Among 8 crystals that contain phosphorus, one with a mean nearest-neighbour distance of 2.4341 Å is wanted. Results within 0.0200 Å count as a match. The mean nearest-neighbour distance comes from PBEsol calculations in VASP, done for one candidate after another.

For all candidates, the mean atomic mass is already available. The following table lists it.

\begin{tabular}{lr}
\hline
candidate & mean atomic mass (u) \\
\hline
Al3B2As3P2 (Imm2) & 39 \\
Al4SbP3 (Cm) & 40 \\
Al2GaInP4 (R3m) & 45 \\
AlGa5PN5 (P3m1) & 40 \\
B3P2N (P3m1) & 18 \\
AlGa5Sb3P3 (R3) & 69 \\
Ga5InAs3P3 (Cm) & 65 \\
TaNbAsP (Pc) & 95 \\
\hline
\end{tabular}

Among crystals that contain phosphorus, a higher mean atomic mass mostly goes with a larger mean nearest-neighbour distance. This is known from earlier results. It helps us choose the next candidate. The search begins with AlGa5PN5. Its mean nearest-neighbour distance is 1.9702 Å. This is too low. The next choice is AlGa5Sb3P3, which has a higher mean atomic mass of 69 u. Its result is 2.4381 Å. This crystal meets the target. No further candidates need to be checked.